A screen of crystals that contain niobium by shear modulus

Which of 11 crystals that contain niobium has a shear modulus of 104.95 GPa, within 4.00 GPa? This is answered by calculating the shear modulus of one candidate at a time, with PET-OMat-S in UPET.

Listed below is the mean nearest-neighbour distance for each candidate, known from calculations carried out earlier.

```
candidate,structure,mean nearest-neighbour distance (Å)
TiNbCo6,P4/mmm,2.5346
Nb3V3Fe2,R3m,2.5960
NbCo6Si2Ge4,P-6m2,2.4115
NbAg4,I4/m,2.9038
TaNbSiC,R3m,2.3259
TaNb2WMo,Amm2,2.7781
TaNb2P3,C2/m,2.5035
HfTa4NbC4,C2/m,2.1977
Ta3Nb3C2N4,Pmm2,2.2282
Nb5Te2S2,C2/m,2.6125
Ta2Nb3N5,R-3m,2.2012
```

Among crystals that contain niobium, earlier results suggest that the shear modulus mostly falls as the mean nearest-neighbour distance rises. The search uses this to choose the next candidate. First, NbAg4 is calculated. Its shear modulus is 27.18 GPa. To bring the result up, the search picks a crystal with a smaller mean nearest-neighbour distance: TiNbCo6 (2.5346 Å). It gives 102.73 GPa. This crystal meets the target of 104.95 GPa, which ends the search.